**A target linear thermal expansion coefficient at 300 K among crystals of space group F-43m**

We want to find, among 14 crystals of space group F-43m, a crystal whose linear thermal expansion coefficient at 300 K is 18.1 ×10⁻⁶/K, allowing 0.3 ×10⁻⁶/K. The linear thermal expansion coefficient at 300 K is calculated for one candidate after another with PBEsol in Quantum ESPRESSO 7.5.

The following table lists the bulk modulus for each candidate, taken from earlier calculations.

```json
[
  {"candidate": "Li2InRh", "bulk modulus (GPa)": 80},
  {"candidate": "Li2AuSn", "bulk modulus (GPa)": 66},
  {"candidate": "Li2PtSb", "bulk modulus (GPa)": 90},
  {"candidate": "Li2AgSn", "bulk modulus (GPa)": 56},
  {"candidate": "Li2GaAu", "bulk modulus (GPa)": 70},
  {"candidate": "Li2AgPb", "bulk modulus (GPa)": 48},
  {"candidate": "Li2AgGe", "bulk modulus (GPa)": 61},
  {"candidate": "LiMgCdPd", "bulk modulus (GPa)": 77},
  {"candidate": "Li2InAu", "bulk modulus (GPa)": 63},
  {"candidate": "Li2PdSb", "bulk modulus (GPa)": 76},
  {"candidate": "Li2InAg", "bulk modulus (GPa)": 53},
  {"candidate": "TaRuWMo", "bulk modulus (GPa)": 290},
  {"candidate": "Li2GaRh", "bulk modulus (GPa)": 92},
  {"candidate": "Li2GaPd", "bulk modulus (GPa)": 77}
]
```

In earlier results for crystals of space group F-43m, the bulk modulus and the linear thermal expansion coefficient at 300 K mostly move in opposite directions: a higher bulk modulus tends to come with a smaller linear thermal expansion coefficient at 300 K. This informs which candidate we take.

For Li2GaAu, the first candidate, the linear thermal expansion coefficient at 300 K is 20.9 ×10⁻⁶/K.

Too high. The next candidate, Li2GaRh, has a higher bulk modulus of 92 GPa and gives 14.2 ×10⁻⁶/K.

If we draw a straight line through the last two results, the target falls at a bulk modulus of roughly 79 GPa. The closest candidate left is Li2InRh, at 80 GPa, which yields 14.2 ×10⁻⁶/K.

Since the value is too low, we pick a candidate with a lower bulk modulus. That is LiMgCdPd, at 77 GPa, which yields 16.9 ×10⁻⁶/K.

Too low. The next candidate, Li2PdSb, has a lower bulk modulus of 76 GPa and gives 18.3 ×10⁻⁶/K.

So this is the crystal in question, and no further candidates need to be checked.